At which pressure does the band gap of CO2 (P3_221) reach 6.21 eV, within 0.01 eV? Calculations with PBE in Quantum ESPRESSO are used to answer this question. Within this study, a crystal can be computed at 0, 2.5, 5, 7.5 and 10 GPa only.

The search begins at 0 GPa, where the result is 6.13 eV.
With the extreme setting of the first run giving too low a result, every remaining candidate lay on a single side of it. Of these, 5 GPa was tried next, and the calculation returned 6.22 eV.
With this result inside the tolerance, the search is complete after two runs.
An interpolation between the calculated points places the exact value of 6.21 eV near 4.44 GPa.